The minimum direct gap of BN (wurtzite) as the biaxial strain in the (10-10) plane is varied

Using SIESTA 5.4.2 and PBE, we look for the biaxial strain in the (10-10) plane at which the calculated minimum direct gap of BN (wurtzite) equals 7.796 eV, allowing a deviation of 0.030 eV. The calculations in this exercise can only be run at the following settings: -3, -2, -1 and 0 %.

At 0 %, where we start, the calculation gives 8.319 eV.

Since the first run already sat at an end of the range and came out too high, the search can only move the other way. -2 % gives 8.014 eV.

The linear estimate based on the last two runs is about -3.4 %. Since -3 % is the nearest setting we have, we run there and find 7.776 eV.

This lies within the tolerance of the target, so the search ends here.